## Finding a crystal with a wanted density among crystals of space group I4/mmm

In this example, the question is which of 11 crystals of space group I4/mmm has a density of 8.5 g/cm³, within 0.2 g/cm³. We calculate the density for one candidate at a time, using CHGNet 0.3.0 in the chgnet package. The mean atomic mass of each candidate is already known, as listed in the table below.

| candidate | mean atomic mass (u) |
|---|---|
| K2La2Zr3O10 | 46 |
| SrCo2P2 | 53 |
| SrCo2As2 | 71 |
| BaCo2As2 | 81 |
| V2O5 | 26 |
| NbSi2 | 50 |
| Bi2TeO2 | 116 |
| W2MoN3 | 84 |
| Nd2CuO4 | 59 |
| CaCo2As2 | 62 |
| Dy2TeO2 | 97 |

What do earlier results for crystals of space group I4/mmm tell us? Mostly, a higher mean atomic mass goes together with a higher density, and we will let this guide the choice.

To start, we calculate NbSi2 and obtain 5.5 g/cm³. That falls short, so the next candidate is BaCo2As2, with a higher mean atomic mass of 81 u. Its result is 6.8 g/cm³. This is too low, so a crystal with a higher mean atomic mass is taken next: Dy2TeO2, with 97 u. It gives 8.4 g/cm³. This crystal matches the target, which ends the search after three runs.